Selecting from crystals that contain molybdenum by Debye temperature

We look among 8 crystals that contain molybdenum for one whose Debye temperature equals 576.0 K to within 9.0 K. Each candidate in turn receives a PBEsol calculation in the unnamed plane-wave code.

The starting point is the volume per atom of each candidate, which earlier calculations supply as follows.

```
candidate	volume per atom (Å³)
Ti2GaMo (P4/mmm)	15.3
VNi4Mo (Pmmm)	11.5
Ta2WMoC4 (Pmm2)	10.8
W2MoSi6 (Fmmm)	13.3
Zr2Mo2CN (I-4m2)	14.1
TaW2Mo (F-43m)	16.0
TiCo6Mo (P-6m2)	11.0
Mo2SiGe (Cmmm)	14.7
```

The choice of the next candidate follows a trend seen in earlier results for crystals that contain molybdenum: a larger volume per atom mostly comes with a lower Debye temperature. A first calculation, for TaW2Mo, returns 365.1 K. Too low a value calls for a smaller volume per atom. With 11.0 Å³, TiCo6Mo fits, and its calculation yields 578.6 K. This crystal matches the target 576.0 K and ends the search after two runs.